Which of 13 crystals that contain gallium has a volume per atom of 21.7 Å³, within 0.6 Å³? The volume per atom is calculated for one candidate at a time. The calculations use SevenNet-l3i5 in SevenNet.

For each candidate, the mean atomic mass is known in advance. It is shown below.

```
candidate    structure  mean atomic mass (u)
Ga2AsP              Pm                 61.34
Al3Ga5N8            Cm                 33.85
GaB2PN2           P3m1                 25.06
YGaN2             P3m1                 46.66
Al3GaPN3            Pm                 27.96
GaAuTe2         P4/mmm                130.47
GdGa3O6             R3                 46.24
Al2GaInSe6          R3                 71.23
Al4GaIn3O12         R3                 35.70
V4GaS8           F-43m                 40.77
AlGa3Ag4Te8         C2                105.53
AlGaInP3          P3m1                 50.74
MgGaInO4          Imma                 38.98
```

For crystals that contain gallium, earlier results link two properties. When the mean atomic mass is higher, the volume per atom is mostly larger. The search follows this trend.

1. The first calculation is for GaB2PN2. It gives a volume per atom of 9.4 Å³.
2. Too low. The next candidate needs a higher mean atomic mass. That is Al2GaInSe6, at 71.23 u. Its result is 22.9 Å³.
3. Draw a straight line through the last two results. It reaches the target near a mean atomic mass of 67.13 u. The closest remaining candidate is Ga2AsP, with 61.34 u. Its result is 22.1 Å³.

The value lies within the tolerance. The crystal we wanted has been found.